Using VASP with PBE+D3(BJ), we look for the share of Al replaced by Ga at which the density of AlBAsN (P-6m2) comes to 4.5 g/cm³, to within 0.1 g/cm³. Runs are possible only at 0, 25, 50, 75 and 100 %.

The search begins at 50 %, with a result of 4.0 g/cm³. That is too low, and one run does not show which way to go, so a second run follows at 0 %. It gives 3.5 g/cm³. Following a straight line through the last two runs leads to about 100 %. At 100 %, nearest to that, the result is 4.5 g/cm³. The target of 4.5 g/cm³ is met within the tolerance, and the search is complete after three runs.